### Finding a crystal with a given net spin moment per atom among crystals of space group P-43m

We look for a crystal with a net spin moment per atom of 1.86 μB, allowing 0.07 μB. There are 10 candidates, all crystals of space group P-43m. The calculations use PBEsol in GPAW, one candidate at a time.

The mean nearest-neighbour distance of every candidate is known from earlier calculations. Here they are.

```
candidate  mean nearest-neighbour distance (Å)
Co4N                                      1.75
MnAgF4                                    1.91
MnTlF4                                    1.96
V3Ge4Sn                                   2.45
Mn4Se3S                                   2.44
Mn3ZnTe4                                  2.66
KMnCu3S4                                  2.30
MnHgF4                                    1.99
MnInF4                                    1.99
TiInF4                                    1.97
```

We choose by mean nearest-neighbour distance. For crystals of space group P-43m, a larger mean nearest-neighbour distance has mostly gone with a larger net spin moment per atom.

First candidate: V3Ge4Sn. Result: 0.35 μB.

Too low. Next is Mn3ZnTe4, whose mean nearest-neighbour distance is larger (2.66 Å). The result is 1.85 μB.

This crystal fits. The search stops here.